Finding a crystal with a given bulk modulus among crystals of space group Imm2 that contain tin

Among 15 crystals of space group Imm2 that contain tin, the one with a bulk modulus of 69.1 GPa is to be found, to within 7.0 GPa. The candidates are calculated one at a time in the unnamed plane-wave code with PBEsol. The table below gives the volume per atom for each candidate, as obtained in earlier calculations.

```
candidate     volume per atom (Å³)
SiSn                         26.79
SiGe2SnO8                     9.68
Ag4Au4Sn                     17.42
Ge2SnC3                      13.13
SnPb2C3                      17.47
Ag7AuSn                      17.32
Ag2Au6Sn                     17.49
SiGeSn2O8                    10.41
SiGeSnPbO8                   10.78
Si2Ge3Sn                     23.38
GeSn2Pb2                     34.87
Si5Ge7Sn2                    23.09
TiSiGeSnO8                    9.93
Mg2Zn2SiSnO8                 10.53
SiGe3Sn2                     25.87
```

From earlier results it is known that, for crystals of space group Imm2 that contain tin, the bulk modulus is mostly lower when the volume per atom is larger. This rule, which is limited to crystals of space group Imm2 that contain tin, is followed here.

To begin with, the bulk modulus of Ag2Au6Sn is calculated. It is 142.2 GPa. The value is too high. The next candidate is therefore SiGe3Sn2, whose volume per atom of 25.87 Å³ is larger, and 59.6 GPa is found for it. A linear estimate from the last two results gives a volume per atom of about 24.91 Å³ for the target. Among those left, Si2Ge3Sn is nearest with 23.38 Å³. It gives 70.2 GPa. The target of 69.1 GPa is met by Si2Ge3Sn, for which 70.2 GPa is obtained. In total, three runs were needed.